# Finding the uniaxial strain along z at which ZnGeP2 (chalcopyrite) reaches a target energy above the undeformed crystal

The energy above the undeformed crystal of ZnGeP2 (chalcopyrite) is to reach 2.0 meV/atom, within 0.4 meV/atom, by a suitable choice of uniaxial strain along z. Calculations with LDA in the unnamed plane-wave code find it. The search is restricted to -3, -2.25, -1.5 and −0.75 %, since no other settings can be run.

We begin at −2.25 % and obtain 4.3 meV/atom. So far the result is too high, and the energy rises as the crystal is deformed further. This points to −1.5 %, which gives 1.9 meV/atom. This matches 2.0 meV/atom within the tolerance, which ends the search.